## ZrNbCN (P4/mmm): finding the strain along [001] under uniaxial stress that gives the wanted volume per atom

The question here is which strain along [001] under uniaxial stress gives ZrNbCN (P4/mmm) a volume per atom of 11.562 Å³, within 0.006 Å³. I calculated it with WC in Quantum ESPRESSO 7.5. I have -1.5, -1, -0.5 and 0 % to choose from when setting up runs, and nothing in between.

Starting at -1.5 %, I get 11.437 Å³.

The result so far is too low. Since stretching a crystal usually gives it more volume, I moved to -1 %, which gives 11.477 Å³.

By a straight line through the two latest results the target lies at about +0.06 %. At 0 %, the closest available, I get 11.559 Å³.

The target of 11.562 Å³ is met within the tolerance, and the search stops.